### How the thickness of a hydrogen-capped film with (0001) faces controls the electron affinity of Si (P6_3/mmc)

The task is to find the thickness of a hydrogen-capped film with (0001) faces that brings the electron affinity of Si (P6_3/mmc) to 3.805 eV, within 0.020 eV. Each run is a calculation with WC in GPAW. Each structure had first been relaxed with a different method, PBE. Calculations are available only at the following settings: 6.4, 9.5, 12.7 and 15.9 Å.

We begin at 12.7 Å. The result is 3.872 eV. So far the value is too high. To learn which way to go, we calculate at 6.4 Å as well. This gives 3.613 eV. The results at 6.4 Å and 12.7 Å bracket the target. We choose 9.5 Å, which lies between them. The value is 3.796 eV. This is within the tolerance. No further run is needed.

All runs are collected in the following table. They appear in the order of calculation.

| thickness (Å) | electron affinity (eV) |
|---|---|
| 12.7 | 3.872 |
| 6.4 | 3.613 |
| 9.5 | 3.796 |